For GeSnSe2 (Pmn2_1), the share of Se replaced by Te is to be found at which the lattice parameter b comes to 11.3464 Å, with a tolerance of 0.0300 Å. The runs are done with LDA in SIESTA 5.4.2. No settings other than 0, 25, 50, 75 and 100 % are accessible for the runs.

First, 25 % is tried. This gives 11.2455 Å. The result is too low, and the direction cannot be told from a single run. At 75 %, 11.4540 Å is then found. Linear estimation from the last two runs points to about 49 %, so 50 % is used as the nearest setting. This yields 11.3554 Å. Since the tolerance is satisfied, the search stops at this point, after three runs.

A complete list of the runs described above is given in the following table, in order of execution.

```
share replaced (%)	b (Å)
25	11.2455
75	11.4540
50	11.3554
```